Biaxial strain in its plane required for a target minimum direct gap of MoO3 (single layer)

At which biaxial strain in its plane does the minimum direct gap of MoO3 (single layer) reach 3.09 eV, within 0.03 eV? Calculations with TPSS in VASP answer this. Before these calculations, each structure was relaxed with PBE. Runs can be performed at -1.6, -0.8, 0, +0.8 and +1.6 % and at no other setting.

A first run at 0 % yields 2.85 eV.
The value is too low. With only one run, the direction is unknown, so +1.6 % is tried next and gives 3.09 eV.
The target 3.09 eV is met within the tolerance, which ends the search after two runs.